The search covers 10 crystals of space group R3 that contain nitrogen for a band gap of 3.69 eV, within 0.10 eV. Each candidate is run separately with PBEsol in SIESTA. Relaxation of the structures was done earlier with PBE, not with the method used here. Known mean atomic mass of the candidates:

```
candidate  mean atomic mass (u)
Si3Ge3N8                     30
Si3C3N8                      17
Al5BN6                       19
Al5InN6                      28
Ga5InN6                      46
Hf3Si3N8                     52
Al5GaN6                      24
ScAl5N6                      22
AlB5N6                       14
Zr3Si3N8                     34
```

Earlier results for crystals of space group R3 that contain nitrogen show that a higher mean atomic mass mostly goes with a smaller band gap, which guides the choice.

1. Starting with Al5BN6, the calculated band gap is 4.35 eV.
2. The result is too high. Next comes Al5GaN6, whose mean atomic mass is higher (24 u). It gives 3.66 eV.

With this result the search has found its crystal, after two runs.